A search of crystals of three elements for a specified minimum direct gap

Which of 10 crystals of three elements has a minimum direct gap of 0.9 eV, within 0.1 eV? We calculated the minimum direct gap with AM05 in VASP, one candidate at a time.

The following table gives the volume per atom of the candidates, taken from earlier calculations.

| candidate | volume per atom (Å³) |
|---|---|
| ZrTiO4 (I-4m2) | 12.818 |
| Pb3Te2S (I4/mmm) | 31.207 |
| ScGaN2 (R-3m) | 10.294 |
| Ga3Sb2P (Imm2) | 25.537 |
| LiBiO3 (R-3c) | 12.200 |
| YNbO4 (P-4m2) | 11.300 |
| AlGa2As3 (I-4m2) | 22.875 |
| ScPS4 (I-4) | 23.800 |
| Zn5Se2S3 (I-4m2) | 20.616 |
| ZrSn3S8 (R-3m) | 23.511 |

Earlier results for crystals of three elements show that those with a larger volume per atom mostly have a smaller minimum direct gap. This trend was used to guide the choice among the candidates.

The first candidate, Ga3Sb2P, gives a minimum direct gap of 0.2 eV. The value lies below the target. The next candidate, Zn5Se2S3, has a smaller volume per atom of 20.616 Å³ and gives 1.7 eV. A straight line through the two most recent results meets the target at a volume per atom near 23.241 Å³. The nearest remaining candidate, ZrSn3S8 with 23.511 Å³, gives 0.7 eV. Fitting a straight line to the last two points, the target corresponds to a volume per atom near 22.932 Å³. AlGa2As3, at 22.875 Å³, is the nearest candidate left and yields 0.9 eV. Thus AlGa2As3, with a result of 0.9 eV, fulfils the target of 0.9 eV.